**On the share of As replaced by P required for a given lattice parameter c of CdSnAs2 (I-42d)**

The task is to find the share of As replaced by P at which the lattice parameter c of CdSnAs2 (I-42d) reaches 11.724 Å, within 0.020 Å. This is answered by calculations with PBE in the unnamed code. Calculations can be carried out only at the following settings: 0, 25, 50, 75 and 100 %.

The search begins at 50 %, where the result is 11.975 Å. The result lies above the target, and one run alone does not indicate the direction of change. A second run at 25 % gives 12.074 Å. The last step took the result further from the target, so the search turns to 75 %, on the other side. It gives 11.838 Å. Drawing a straight line through the last two points puts the target near 99 %. The next run is therefore made at 100 %, the nearest available setting, and gives 11.722 Å. The target is thus met within the tolerance, and the search concludes after four runs.